## Tuning the pressure of CdSe (wurtzite) by uniaxial strain along z

For CdSe (wurtzite), we look for the uniaxial strain along z that gives a pressure of -1.6 GPa within 0.1 GPa, using LDA calculations in the unnamed plane-wave code. We restrict the calculations to the settings +0.6, +1.2, +1.8, +2.4 and +3 %, since the setup admits no others.

We start at +2.4 % and obtain -1.3 GPa. So far the value is too high. We know that stretching a crystal lowers the pressure in it. The next run therefore uses +3 % and returns -1.6 GPa. With this result inside the tolerance around the target of -1.6 GPa, the search concludes after two runs.